### Crystals that contain barium: selection by Young's modulus

For 8 crystals that contain barium, the question is which one reaches a Young's modulus of 106 GPa within 8 GPa. One candidate after another is calculated with PBEsol, using the unnamed code.

The following table lists the formation energy of each candidate, known from earlier calculations.

| candidate | structure | formation energy (eV/atom) |
|---|---|---|
| Ba2NbGaO6 | P4/mmm | -2.7391 |
| Ba2CeRuO6 | Fm-3m | -2.5699 |
| Ba3InO | Pm-3m | -1.2816 |
| BaSO4 | Cmcm | -2.3295 |
| BaTiSe3 | cubic perovskite | -1.4641 |
| Ba2ZrTiSe6 | Fm-3m | -1.5313 |
| BaSrTi2O6 | R3m | -3.2350 |
| BaTiO3 | cubic perovskite | -3.2221 |

Among crystals that contain barium, a higher formation energy has mostly gone with a lower Young's modulus in earlier results. The choice of candidate follows this. Calculation begins with BaSO4, which gives 46 GPa. Too low a result leads to Ba2NbGaO6, a candidate with a lower formation energy (-2.7391 eV/atom). The calculation gives 247 GPa. From a straight line through the two latest points, a formation energy of about -2.4518 eV/atom is expected to meet the target. Next comes Ba2CeRuO6, whose formation energy of -2.5699 eV/atom is the closest available, with a result of 167 GPa. The search ended without a match. Based on the results gathered and the rule that guided the search, the wanted crystal was expected to have a formation energy between -2.5699 eV/atom and -2.3295 eV/atom, yet none of the untried candidates fell within that range. The closest result was that of BaSO4, at 46 GPa.